The question here is which pressure brings the density of Ga6Se7 (P2_1/m) to 6.117 g/cm³ within 0.040 g/cm³. It is answered with PBEsol calculations in GPAW 26.7.0. At settings other than 0, 2, 4 and 8 GPa, no runs could be done.

The search begins at 0 GPa, and the result there is 5.870 g/cm³.

Up to this point the value was too low. It is known that pressure raises the density, so the search moved to 2 GPa and obtained 6.095 g/cm³.

The result lies close enough to 6.117 g/cm³ to count as a match, and the search stopped here.